### Finding the biaxial strain in the (110) plane that gives TiO2 (I4_1/amd) a target mean nearest-neighbour distance

We determine the biaxial strain in the (110) plane at which the mean nearest-neighbour distance of TiO2 (I4_1/amd) reaches 1.939 Å within 0.001 Å, using PBEsol calculations in VASP. Within this study, simulations are restricted to 0, +1.5, +3 and +4.5 %.

We start at 0 % and obtain 1.930 Å. Physical reasoning sets the next step: stretching a crystal usually moves its atoms apart. As the value is too low, the search continues at +3 % and obtains 1.939 Å. This lies within the tolerance of the target, so the search ends after two runs.